Target: a minimum direct gap of 1.867 eV, within 0.300 eV. Candidates: 12 crystals that contain boron. Method: PW91 in VASP 6.6.1, one calculation per candidate.

For every candidate, earlier calculations provide the mean nearest-neighbour distance, listed below.

```
candidate	structure	mean nearest-neighbour distance (Å)
BN	wurtzite	1.57
AlB2As3	I-4m2	2.18
LiBO2	I-42d	1.61
BAs	zinc blende	2.09
SrAl2B2S7	R32	2.00
SrSnB2O6	R-3	1.57
MgSnB2O6	R-3	1.53
SrAl2B2Se7	R32	2.14
AlBN2	P-4m2	1.70
AlB2N3	I-4m2	1.65
CaSnB2O6	R-3	1.56
BN	zinc blende	1.57
```

For crystals that contain boron, earlier data suggest the mean nearest-neighbour distance and the minimum direct gap mostly move in opposite directions: a larger mean nearest-neighbour distance usually means a smaller minimum direct gap. This steers the search. We start with AlB2N3. Its minimum direct gap comes out at 3.622 eV. The result is above the target. Moving to a larger mean nearest-neighbour distance, we try SrAl2B2S7 (2.00 Å), which gives 2.466 eV. By a straight line through the two latest points, the target corresponds to a mean nearest-neighbour distance of about 2.18 Å. We pick AlB2As3, at 2.18 Å, and get 0.701 eV. The last two results, taken on a straight line, suggest a mean nearest-neighbour distance of roughly 2.06 Å. Nearest to that among the rest is BAs (2.09 Å), giving 3.255 eV. A straight line through the last two results puts the target at a mean nearest-neighbour distance of about 2.14 Å. Of the crystals left, SrAl2B2Se7 comes nearest, at 2.14 Å, and gives 1.884 eV. This is the crystal we were looking for, found after five runs.